Finding the biaxial strain in the (0001) plane that gives FeCu5Se6 (P3m1) a chosen mean nearest-neighbour distance

We look for the biaxial strain in the (0001) plane at which the mean nearest-neighbour distance of FeCu5Se6 (P3m1) reaches 2.38 Å within 0.01 Å, and answer this with PBEsol calculations in VASP. The available settings are -3, 0, +1.5 and +3 %, and no others.

Our first run uses 0 % and returns 2.35 Å.

So far the result is too low, and stretching a crystal usually moves its atoms apart. The search therefore continues with +3 % and obtains 2.38 Å. With this value inside the tolerance, no further run is needed.